Our question is which of 14 crystals of three elements has a band gap of 1.87 eV, allowing a tolerance of 0.20 eV. We calculate the band gap with HSEsol in the unnamed code, one candidate after another. The geometry of each crystal was taken from a previous relaxation, which used PBE as its method. We already know the mean atomic mass for all candidates, and it is listed below.

| candidate | mean atomic mass (u) |
|---|---|
| AlBiO3 (R32) | 57 |
| V2Tl4O7 (P-3m1) | 79 |
| TiSi2O6 (C2) | 22 |
| ZrSn3O8 (P2) | 48 |
| TiGeO4 (Cmmm) | 31 |
| LaMnO3 (R-3c) | 48 |
| CuAg3Br4 (R-3m) | 88 |
| CuAg3Cl4 (R-3m) | 66 |
| TaWO4 (P-42_1m) | 71 |
| AlBiO3 (R3c) | 57 |
| NaHO (Cmcm) | 13 |
| AlInO3 (R3) | 38 |
| In2HgS4 (P-42m) | 80 |
| Al2AsP (Cm) | 40 |

We can let earlier results guide the search. Among crystals of three elements, those with a higher mean atomic mass have mostly shown a smaller band gap.

Our first choice is V2Tl4O7. Its band gap turns out to be 3.41 eV. The result is too high. Following our rule, we turn to CuAg3Br4, which has a higher mean atomic mass of 88 u, and obtain 1.55 eV. A linear estimate from the last two results gives a mean atomic mass of about 86 u. The closest remaining candidate is In2HgS4, at 80 u. The result is 1.82 eV. Since this result falls within the tolerance, we have found the crystal that matches 1.87 eV, after three runs.